## Adjusting strain along [0001] under uniaxial stress to reach a chosen minimum direct gap in Cd2SeS (P3m1)

This search varies the strain along [0001] under uniaxial stress for Cd2SeS (P3m1). The target minimum direct gap is 0.819 eV, within 0.009 eV. Each run is a calculation with revTPSS in VASP. The available settings are 0, +1, +2 and +3 %. No other setting can be run.

Start at +3 %. The run gives 0.792 eV. The value from the first run is too low. That run used an extreme setting, so only one direction is left. We take +2 % next. The result is 0.836 eV. No setting meets the tolerance. The neighbouring settings +2 % and +3 % give results on either side of 0.819 eV. Neither is close enough. The closest is +2 %, with 0.836 eV. A straight line between the two results reaches 0.819 eV at about +2.4 %.